Among 15 crystals of space group F-43m, I searched for one with a band gap of 3.8 eV, within 0.2 eV. The calculations used HSE06@PBE in GPAW, one candidate per run. The crystal structures had been relaxed beforehand with PBEsol, a different method from the one used here. For all candidates, the mean atomic mass is known beforehand:

```
candidate     mean atomic mass (u)
Cd8Te6SeS                    111.0
Al2AsP                        40.0
RbKPtI6                      120.1
Zr6SnPbO8F12                  43.9
BaNaRePbO6                    65.0
Al6GaBP8                      30.6
HfSi5N8                       30.8
Li6AsClO5                     17.8
Li5BiO                        37.1
In2AsP                        83.9
CsRbNaYCl6                    54.3
BaMgCdTeO6                    49.8
Ga2AsP                        61.3
CaSO4                         22.7
GaAlSb2                       85.1
```

Earlier results for crystals of space group F-43m show that those with a higher mean atomic mass mostly have a smaller band gap. I used that to choose among the candidates.

I started with GaAlSb2, which gives 1.0 eV. This falls short. Zr6SnPbO8F12 has a lower mean atomic mass, 43.9 u, so I tried it next. It gives 3.8 eV. That matches the target of 3.8 eV. The search ends with this crystal, after two runs.